The goal is to find the biaxial strain in the (010) plane at which the Fermi velocity of TiW (Cmmm) comes to 3.837 ×10⁵ m/s, give or take 0.010 ×10⁵ m/s. The tool for this is PBE, run in the unnamed plane-wave code. Runs were possible at a fixed set of values, namely 0, +1, +2 and +3 %.

We start at 0 %. The result is 3.986 ×10⁵ m/s. Starting at one end of the range gave a value above the target. The search can now only go in one direction. It continues with +2 %. The result there is 3.834 ×10⁵ m/s. That is within the tolerance, so the search ends here.